We look for a crystal with a maximum atomic spin moment of 4.748 μB within 0.200 μB among 10 crystals of two elements. Each candidate gets its own r2SCAN calculation in VASP. The table below lists the volume per atom for each candidate, taken from earlier calculations.

```
candidate,volume per atom (Å³)
MnPd (CsCl type),15.0
NiCl3 (R-3c),19.4
ZrCo3 (Cu3Au type),12.9
DyP (rock salt),22.8
CoF3 (R-3c),11.6
TbAs (rock salt),25.0
FePd (R-3m),13.8
Al3Fe2 (I4/mmm),12.1
Ti3Co4 (I4/mmm),13.2
MnO (wurtzite),13.6
```

For crystals of two elements, earlier results link a larger volume per atom mostly to a larger maximum atomic spin moment. We pick candidates with this in mind.

1. A first calculation for Ti3Co4 yields 1.687 μB.
2. That is too low, so we take a crystal with a larger volume per atom: NiCl3, with 19.4 Å³. It gives 0.963 μB.
3. Contrary to the rule, NiCl3 lands further from the target, so other factors besides the volume per atom matter. We continue. We need a larger volume per atom and take TbAs, with 25.0 Å³. It returns 5.828 μB.
4. A linear estimate from the last two results suggests a volume per atom of roughly 23.8 Å³. The closest remaining candidate is DyP (22.8 Å³), which yields 4.791 μB.

This meets the target 4.748 μB, so this crystal is the one we look for. The search ends after four runs.